The question was which of 12 crystals of space group R-3m has a formation energy of -0.361 eV/atom, within 0.050 eV/atom. The formation energy had to be calculated with PBE in VASP for one candidate at a time. The table below lists the mean atomic mass of each candidate, which was known beforehand:

| candidate | mean atomic mass (u) |
|---|---|
| Ni3RuSi8 | 41.82 |
| NaYS2 | 44.00 |
| GeSnS2 | 63.86 |
| Zn2Au3 | 144.33 |
| Nb2AgRu3 | 99.48 |
| ZrNb3N4 | 53.25 |
| Ho4Mn3B6 | 68.41 |
| Nd2Fe15Mo2 | 69.37 |
| Ga3Ge2 | 70.89 |
| NiCu | 61.12 |
| Fe4Pd3 | 77.52 |
| Zn2TeSe | 84.33 |

For crystals of space group R-3m, earlier results indicate that the formation energy is mostly higher where the mean atomic mass is higher. The choice of candidates followed this.

I began with Fe4Pd3, whose formation energy came out as 0.038 eV/atom.

That is too high, so I took a crystal with a lower mean atomic mass next: NiCu, with a mean atomic mass of 61.12 u. It gave 0.012 eV/atom.

Since this exceeds the target, I turned to a crystal with a lower mean atomic mass, namely Ni3RuSi8 (41.82 u), and obtained -0.347 eV/atom.

This crystal is therefore the one sought, found after three runs.